This section searches for the biaxial strain in its plane that brings the film height of ScBiTe2S (single layer) to 6.63 Å, to within 0.01 Å, using PBE calculations in GPAW. Runs are possible at 0, +1, +2 and +3 %, and not at any setting in between.

The result of the first run, at 0 %, is 6.84 Å. The first run used a setting at one end of the available range, and its result was too high. Only settings on one side of it remain, so the next run uses +2 %, which gives 6.71 Å. A straight line through the last two runs reaches the target at about +3.2 %. The nearest available setting is +3 %, which gives 6.63 Å. Since this falls within the tolerance, the search is complete after three runs.